### Among crystals of space group R3m: a crystal with a target volume per atom

Which of 10 crystals of space group R3m has a volume per atom of 11.6 Å³, within 0.7 Å³? This is found by calculations with PET-MAD-S 1.6 in UPET, one candidate at a time.

The candidates are listed below, with their known mean atomic mass.

```
candidate    mean atomic mass (u)
AlGa4N5                        38
LiCuBrF                        42
SiGeSn3                        91
Cd2SnPb2Te5                   140
Si3SnC4                        31
NiCuTeSe                       82
MgSnSeC                        58
In2Ag                         113
Al5Sb2P3                       47
ZnCoAsBr                       70
```

Earlier results are available for crystals of space group R3m. They show that those with a higher mean atomic mass mostly have a larger volume per atom, and the candidates are chosen accordingly.

First, ZnCoAsBr is calculated. The result is 20.7 Å³. This is too high. So a crystal with a lower mean atomic mass is taken next: Si3SnC4, with 31 u. It gives 11.8 Å³. This crystal is accordingly the one looked for, and no further crystals are examined.